### Screening crystals that contain titanium for a target minimum direct gap

This section follows a search through 11 crystals that contain titanium for a minimum direct gap of 2.31 eV, with a tolerance of 0.03 eV, where each candidate was calculated in turn with LDA+U in Quantum ESPRESSO 7.5. The geometries were taken from an earlier relaxation with PBEsol. Known values of the mean atomic mass for all candidates are collected in the following table.

<table>
<tr><th>candidate</th><th>structure</th><th>mean atomic mass (u)</th></tr>
<tr><td>Sr2ZrTiO6</td><td>P4mm</td><td>41</td></tr>
<tr><td>KHfTiBiO6</td><td>F-43m</td><td>57</td></tr>
<tr><td>BaTiO3</td><td>R3m</td><td>47</td></tr>
<tr><td>Sr2ZrTiO6</td><td>I4/m</td><td>41</td></tr>
<tr><td>BaTi2O5</td><td>C2</td><td>39</td></tr>
<tr><td>TiSnPb2O6</td><td>P4mm</td><td>68</td></tr>
<tr><td>Ba2ZrTiO6</td><td>P4/mmm</td><td>51</td></tr>
<tr><td>BaSrTi2O6</td><td>I4mm</td><td>42</td></tr>
<tr><td>TiGe2O6</td><td>C2</td><td>32</td></tr>
<tr><td>PbTiO3</td><td>R3m</td><td>61</td></tr>
<tr><td>BaCaTi2O6</td><td>P4mm</td><td>37</td></tr>
</table>

Since earlier results for crystals that contain titanium mostly pair a higher mean atomic mass with a smaller minimum direct gap, candidates were chosen with this in mind.

The search begins with Sr2ZrTiO6 (P4mm), which gives a minimum direct gap of 2.71 eV.

Being too high, the result leads to BaTiO3, a candidate with a higher mean atomic mass of 47 u. Its calculation gives 2.87 eV.

The result for BaTiO3 moved away from the target, against the rule of thumb, so the mean atomic mass is evidently not all that counts. The search goes on. To bring the value down, the search moves to a higher mean atomic mass and takes KHfTiBiO6 (57 u), which gives 1.26 eV.

The two most recent results, joined by a straight line, point to a mean atomic mass near 50 u, and Ba2ZrTiO6, with 51 u the closest of those left, gives 2.32 eV.

This is the crystal the search was looking for, so no further candidates were examined.